At which biaxial strain in the (001) plane does the mean nearest-neighbour distance of ZrPt3Se8 (P2/m) come to 2.5529 Å, within 0.0008 Å? Calculations with PBE+D3(BJ) in VASP 6.6.1 are used to answer this. Only the settings -0.8, 0, +0.8 and +1.6 % were available for the runs.

With the setting at −0.8 %, the first result is 2.5476 Å.
With the value too low, the choice of the next setting follows from the fact that stretching a crystal usually moves its atoms apart. It is 0 %, with a result of 2.5513 Å.
The last step went the right way but not far enough, so the next run is at +0.8 %, further on. It gives 2.5552 Å.
No available setting reaches the target of 2.5529 Å within the tolerance. It lies between the results for the neighbouring settings 0 % and +0.8 %, but neither comes close enough. The closest is 0 %, with 2.5513 Å, and a straight line between the two results reaches 2.5529 Å at about +0.33 %.